## Locating a wanted Debye temperature among crystals of space group Cm that contain sulfur

The task in this entry is to find, among 12 crystals of space group Cm that contain sulfur, one whose Debye temperature is 257.9 K within 4.0 K. Each candidate is calculated separately with PET-MAD-S 1.6 in UPET. Earlier calculations give the following values of mean nearest-neighbour distance for the candidates.

| candidate | mean nearest-neighbour distance (Å) |
|---|---|
| Zn4HgSe2S3 | 2.387 |
| Mg3ZnCd2Se3S3 | 2.462 |
| Na2Bi2TeS3 | 2.863 |
| Pt2TeSe2S | 2.510 |
| Cd10Te8SeS | 2.759 |
| Mg10TeSe8S | 2.562 |
| Mg7Te5SeS | 2.658 |
| Zn7Te5SeS | 2.521 |
| Mg2ZnCdS4 | 2.406 |
| Hg4Se3S | 2.632 |
| Sn4Se5S3 | 2.644 |
| Mg4Te2SeS | 2.577 |

Earlier results for crystals of space group Cm that contain sulfur show that those with a larger mean nearest-neighbour distance mostly have a lower Debye temperature, and I use this to guide the choice. Beginning with Mg7Te5SeS, I get 216.2 K. The result stays under the target, so the next candidate should have a smaller mean nearest-neighbour distance. For Pt2TeSe2S, with 2.510 Å, I get 191.1 K. Contrary to the rule of thumb, Pt2TeSe2S lands further from the target. The mean nearest-neighbour distance evidently does not decide everything, and the search goes on. Since the result lies below the target, I choose a candidate with a smaller mean nearest-neighbour distance. It is Zn4HgSe2S3 (2.387 Å), and the result is 266.2 K. The linear estimate through the last two points is a mean nearest-neighbour distance of 2.401 Å. The nearest candidate still open is Mg2ZnCdS4, with 2.406 Å. The result is 302.4 K. This goes against the rule: Mg2ZnCdS4 lies further from the target than before. So mean nearest-neighbour distance alone does not settle the matter, and I continue. Since the result lies above the target, I choose a candidate with a larger mean nearest-neighbour distance. It is Mg3ZnCd2Se3S3 (2.462 Å), and the result is 260.3 K. The result 260.3 K for Mg3ZnCd2Se3S3 lies close enough to 257.9 K, and I stop here, having made five runs.